Using Quantum ESPRESSO 7.5 with PBE, we looked for the strain along [100] under uniaxial stress at which Al2Ga3N5 (I-4m2) attains a volume per atom of 11.265 Å³, accepting results within 0.008 Å³. Runs are available at -1, 0, +1 and +2 % and at no other settings.

At +1 %, the starting point, the result is 11.376 Å³.

The value so far is too high. Since stretching a crystal usually gives it more volume, the next run moved to 0 %, which gave 11.327 Å³.

A straight line through the last two runs reaches the target at about −1.3 %. The nearest available setting is −1 %, which gives 11.264 Å³.

The result falls within the tolerance, so this setting is the one we keep.

For reference, every run discussed so far is collected below in the order it was made.

| strain (%) | volume per atom (Å³) |
|---|---|
| 1 | 11.376 |
| 0 | 11.327 |
| −1 | 11.264 |